### Searching crystals of four elements for a wanted maximum zone-centre phonon frequency without LO shift

We looked for a crystal among 15 crystals of four elements whose maximum zone-centre phonon frequency without LO shift is 308.54 cm⁻¹, within 20.00 cm⁻¹, calculating one candidate at a time using PET-MAD-S 1.6 in UPET 0.3.1.

The mean nearest-neighbour distance of each candidate is known from earlier calculations and listed below.

| candidate | structure | mean nearest-neighbour distance (Å) |
|---|---|---|
| TiNbV2Si4 | Pmm2 | 2.53 |
| Ba2Au2CS | P-6m2 | 2.71 |
| CaZnBiF | P4/nmm | 2.59 |
| MgInP2C2 | Pmm2 | 1.96 |
| CdSnTeS | P4/mmm | 2.88 |
| Al3B2Sb3As2 | R3m | 2.37 |
| Al2Ga4SbN5 | Pm | 1.97 |
| Be3TlBi2P | P-6m2 | 2.45 |
| CdAu2SiS4 | I-42m | 2.29 |
| AlGaInAs3 | I4mm | 2.54 |
| GaIn2SbAs2 | I-4m2 | 2.61 |
| Be4CdSe4S | Imm2 | 2.25 |
| Sc4Al2InN7 | I4mm | 2.10 |
| TaW3CN3 | P3m1 | 2.17 |
| Zn3Cd2SeS4 | I-4m2 | 2.42 |

The choice is guided by earlier results for crystals of four elements. In these, crystals with a larger mean nearest-neighbour distance mostly have a lower maximum zone-centre phonon frequency without LO shift.

1. First in line is Al3B2Sb3As2. Its maximum zone-centre phonon frequency without LO shift is 605.30 cm⁻¹.
2. Since the value is too high, the next candidate should have a larger mean nearest-neighbour distance. That is GaIn2SbAs2, at 2.61 Å, and it yields 236.26 cm⁻¹.
3. A straight-line estimate through the last two results lands at a mean nearest-neighbour distance of about 2.56 Å. Since AlGaInAs3, at 2.54 Å, is closest among the rest, it was run next and gave 303.82 cm⁻¹.

This crystal meets the target of 308.54 cm⁻¹ and is the one we wanted. The search took three runs.